Thickness of a film with (001) faces required for a given band gap of SrS (rock salt)

The aim is to find the thickness of a film with (001) faces at which SrS (rock salt) has a band gap of 2.350 eV, within 0.005 eV. The band gap is calculated with PBEsol in GPAW. The available settings are restricted to 9, 12, 14.9 and 17.9 Å.

At 12 Å, the first calculation yields 2.385 eV.

Since the value is too high and its dependence on the setting is not yet known, a second run is made at 14.9 Å. It gives 2.350 eV.

The result matches 2.350 eV within the tolerance. The search ends here.